We now ask at which share of Sn replaced by Ge the lattice parameter c of Sn3N4 (P6_3/m) reaches 3.117 Å, to within 0.010 Å, and we answer this with calculations using PET-OMat-S+D3(BJ) in UPET 0.3.1. Here the choice is limited: a run can be performed at 0, 33.3, 66.7, 83.3 and 100 %, and at no other setting.

At 33.3 %, the first calculation gives a value of 3.316 Å. Since the result is too high and one point does not reveal the direction, we try 66.7 % next and obtain 3.198 Å.

The straight line through the two most recent runs crosses the target at about 90 %. Taking the closest available setting, 83.3 %, we find 3.146 Å. A linear estimate from the last two runs places the target near 93 %. The nearest setting we can use is 100 %, and there the calculation gives 3.093 Å. Between the neighbouring settings 83.3 % and 100 % the result passes through the target of 3.117 Å, but neither of them lands within the tolerance. The best we can offer is 100 %, at 3.093 Å. A straight line through the two results suggests that the target corresponds to roughly 92 %.